# Pressure required for a target density in MnCuO2 (P-1)

Calculations with PBE in VASP determine the pressure at which MnCuO2 (P-1) has a density of 5.52 g/cm³, to within 0.01 g/cm³. The available settings are limited to 0, 1.5, 3 and 4.5 GPa.

The search begins at 0 GPa, with a result of 5.28 g/cm³. Current result: too low. Because pressure raises the density, the search moves to 3 GPa. Result: 5.45 g/cm³. A straight line through the last two runs reaches the target at about 4.2 GPa. The nearest available setting, 4.5 GPa, gives 5.52 g/cm³. This is within tolerance. The search ends.